Which of 12 crystals of space group Cmc2_1 has a minimum direct gap of 4.24 eV, within 0.10 eV? The minimum direct gap is calculated with PBEsol in VASP, one candidate at a time. The following values of mean nearest-neighbour distance for the candidates come from earlier calculations.

| candidate | mean nearest-neighbour distance (Å) |
|---|---|
| YInPb2Se5 | 2.744 |
| Ga3SbN2 | 2.093 |
| B2O3 | 1.429 |
| Si2P2O | 1.889 |
| GePbO2 | 1.987 |
| Na2SiO3 | 1.851 |
| Ga3AsN2 | 2.048 |
| Cs2S3 | 2.603 |
| Ag5SbS4 | 2.474 |
| Zn2CdSe3 | 2.476 |
| Ga3PN2 | 2.028 |
| Mg3Zr2O7 | 2.018 |

Earlier results for crystals of space group Cmc2_1 show that those with a larger mean nearest-neighbour distance mostly have a smaller minimum direct gap, and this guides the choice.

The search starts with Zn2CdSe3, which gives 0.96 eV. That lies below the target. Choosing a smaller mean nearest-neighbour distance leads to GePbO2, at 1.987 Å, which gives 1.67 eV. The value falls short, so the next candidate has a smaller mean nearest-neighbour distance: B2O3 (1.429 Å), giving 8.68 eV. A linear estimate puts the target near a mean nearest-neighbour distance of 1.782 Å, so Na2SiO3, the nearest remaining at 1.851 Å, comes next. The result is 4.19 eV. It is therefore the crystal that was sought, and no further candidates need checking.